Selecting from crystals that contain oxygen by mean nearest-neighbour distance

The task: find one of 10 crystals that contain oxygen whose mean nearest-neighbour distance is 2.0741 Å, within 0.0100 Å. We calculate candidates one by one with SevenNet-l3i5 in SevenNet. The table gives the known mean atomic mass of each candidate.

| candidate | mean atomic mass (u) |
|---|---|
| ZrSiGe2O8 (Cmmm) | 32.71 |
| NiSnO3 (R3c) | 45.08 |
| CaTi2PbO6 (Pmm2) | 43.90 |
| CdHgO2 (P3m1) | 86.25 |
| SrCaSn2O6 (I-42m) | 46.11 |
| PbSb2O6 (R3) | 60.75 |
| HfTi2GeO8 (I-4m2) | 39.57 |
| CaIrO3 (I4/mcm) | 56.06 |
| SiSn3O8 (P2/m) | 42.68 |
| SnSeO5 (Pnma) | 39.67 |

For crystals that contain oxygen, earlier results link the two properties: when the mean atomic mass is higher, the mean nearest-neighbour distance is mostly larger. We choose candidates with this in mind. First we calculate SnSeO5. We get 1.7403 Å. Below the target. Next comes PbSb2O6, with a higher mean atomic mass of 60.75 u. It gives 2.0772 Å. PbSb2O6 gives 2.0772 Å, which meets the target of 2.0741 Å. We stop after two runs.